We seek the biaxial strain in the (0001) plane at which AlN (wurtzite) has a mean nearest-neighbour distance of 1.891 Å, within 0.002 Å. The answer comes from LDA calculations in CP2K. The available settings are -2, -1, 0, +1 and +2 %. No others can be used.

The first run, at 0 %, gives 1.872 Å. A value that is too low calls for a change of setting. Since stretching a crystal usually moves its atoms apart, the change went toward +2 %. This gave 1.890 Å. This matches the target within the tolerance, so the search ends after two runs.